The aim is to find the thickness of a film with (10-10) faces at which NbSiC2 (P6_3mc) has a mean nearest-neighbour distance of 1.9096 Å, to within 0.0020 Å. Each run uses LDA in the unnamed code. Results can be obtained at 5.5, 8.2, 11 and 13.7 Å, but not at intermediate settings.

Starting at 8.2 Å, the calculation returns 1.8940 Å.

This is too low, and one run does not show which direction to take. A second run at 13.7 Å gives 1.9107 Å.

The search ends here, after two runs. The result is within the tolerance.